**Finding the biaxial strain in the (0001) plane that gives BiSbTe2Se (R3m) a chosen density**

Our task is to find the biaxial strain in the (0001) plane at which BiSbTe2Se (R3m) has a density of 7.081 g/cm³, within 0.010 g/cm³. Calculations with PBE+D3(BJ), run in Quantum ESPRESSO, will answer it. The choice is restricted to 0, +1.2, +2.4 and +3.6 %, since these are the only settings at which a run can be made.

Our first calculation is made at 0 %. It gives 7.229 g/cm³.

So far the value is too high. Physics gives a clear hint here: stretching a crystal usually lowers its density. Following that hint, we move to +1.2 % and obtain 7.153 g/cm³.

Drawing a straight line through the last two results, we expect the target at roughly +2.3 %. We run at +2.4 %, the closest available setting, and obtain 7.082 g/cm³.

That is close enough to the target of 7.081 g/cm³, so we stop.